The aim is to find the pressure that brings the density of AlGaInN3 (Cmc2_1) to 5.817 g/cm³, within 0.020 g/cm³. We answer this with PBEsol in VASP. The available settings are limited to 0, 2.5, 5 and 10 GPa.

The search begins at 5 GPa, which gives 5.865 g/cm³.

We know that pressure raises the density. As the present value is too high, the search continues with 2.5 GPa and obtains 5.787 g/cm³.

The target of 5.817 g/cm³ falls between the results of the adjacent settings 2.5 GPa and 5 GPa. Both miss the tolerance, so the search finds no suitable setting. The best of the two is 2.5 GPa, which gives 5.787 g/cm³, and a straight line between the results meets the target at about 3.5 GPa.